Picking one of the crystals that contain niobium by its formation energy

Among 9 crystals that contain niobium, find one with a formation energy of −1.04 eV/atom (tolerance 0.07 eV/atom). Calculations: PBE in CP2K 2026.2, one candidate per run. Here are the candidates with their mean nearest-neighbour distance, taken from earlier calculations:

\begin{tabular}{lr}
\hline
candidate & mean nearest-neighbour distance (Å) \\
\hline
TaNbP2 (Pmm2) & 2.541 \\
NbWSiC (Pmm2) & 2.318 \\
NbWO4 (I-4m2) & 2.002 \\
Li3NbTe4 (P-43m) & 2.703 \\
Nb5N6 (P6\_3/mcm) & 2.165 \\
NbSi2 (P6\_222) & 2.589 \\
NbGe2 (P6\_222) & 2.700 \\
Na2TaNbO6 (C2) & 2.045 \\
ZrNbCN (P3m1) & 2.255 \\
\hline
\end{tabular}

The choice uses a trend from earlier results for crystals that contain niobium: where the mean nearest-neighbour distance is larger, the formation energy is mostly higher too.

The first candidate is Na2TaNbO6, with a formation energy of −2.57 eV/atom. Too low. A larger mean nearest-neighbour distance should help, so the next candidate is TaNbP2, with a mean nearest-neighbour distance of 2.541 Å. It gives −1.02 eV/atom. This crystal fits, so the search stops.